At which biaxial strain in the (0001) plane does the mean nearest-neighbour distance of TiMoN2 (P-6m2) equal 2.1548 Å, within 0.0010 Å? Calculations with PBEsol in Quantum ESPRESSO 7.5 settle it. Settings are fixed in advance. They are -1, 0, +1 and +2 %, and runs are possible at these only.

At 0 %, the first calculation gives 2.1363 Å. So far the result is too low. Since stretching a crystal usually moves its atoms apart, the search moves to +2 %. That run gives 2.1555 Å. That is close enough to 2.1548 Å. No further runs are needed. Exactly 2.1548 Å would lie at about +1.93 %. This follows from interpolation between the runs.